In this exercise we ask at which share of Al replaced by Ga the Grüneisen parameter of Al2O3 (R-3c) reaches 1.347, within 0.001. We answer it with r2SCAN calculations in VASP. Keep in mind that results can be obtained for 0, 25, 50, 75 and 100 % only, so those are the settings we can check.

As a starting point we take 75 %, which gives 1.401.

That is too high. From one run we cannot tell which way to go, so we try 25 % next. It gives 1.347. That is close enough to the target of 1.347, and we can stop.